What we set out to find was the biaxial strain in the (11-20) plane that brought the band gap of GaAlN2 (P3m1) to 2.235 eV within 0.020 eV, using PBE calculations in GPAW 26.7.0. Only the settings -1, 0, +1 and +2 % are admissible for the calculations.

At 0 %, the starting point, the calculation gave 2.604 eV. The value was above the target, but a single point did not show the direction, so we tried −1 % next and got 2.674 eV. We had gone in the wrong direction, so we turned around and ran at +1 %, which gave 2.418 eV. We drew a straight line through the last two points, which hit the target near +2.4 %. We ran at +2 %, the closest setting we had, and got 2.226 eV. That fell inside the tolerance, and we were done after four runs.